**Which of the crystals that contain hydrogen has the wanted density**

Using PBEsol in VASP, we calculate the density of 8 crystals that contain hydrogen one at a time until one lies within 0.20 g/cm³ of 1.11 g/cm³. The mean atomic mass needs no new calculation. Its values for all candidates are:

\begin{tabular}{lrr}
\hline
candidate & structure & mean atomic mass (u) \\
\hline
AlH3 & Fd-3m & 7.5 \\
CaGeH6 & R-3 & 14.8 \\
AsTe3H & R-3 & 91.7 \\
HfTi3H8 & I4/mmm & 27.5 \\
Li4H8I3ClO4 & Pm & 25.8 \\
V4GeSn3H4 & P-6m2 & 53.0 \\
Sr2FeH6 & Fm-3m & 26.3 \\
Al2H2C & I-4m2 & 13.6 \\
\hline
\end{tabular}

For crystals that contain hydrogen, earlier results link a higher mean atomic mass to a higher density in most cases. The choice of candidates follows this rule. Starting with Sr2FeH6, we get 3.97 g/cm³. Since the value is above the target, the next choice is AlH3, whose mean atomic mass is lower at 7.5 u. The result is 1.09 g/cm³. This is the crystal the search was looking for.